Task: find the pressure at which the lattice parameter a of Ba2HfO4 (I4/mmm) reaches 4.152 Å, within 0.006 Å. Calculations use PBE in Quantum ESPRESSO 7.5. The run grid is fixed at 0, 4, 8 and 12 GPa. Points between these settings cannot be run.

We begin at 0 GPa and get 4.201 Å.

It is known that pressure usually shortens the lattice parameters. The value is too high, so 4 GPa is the next setting. It gives 4.156 Å. The target was 4.152 Å. This result is within the tolerance, so the search stops.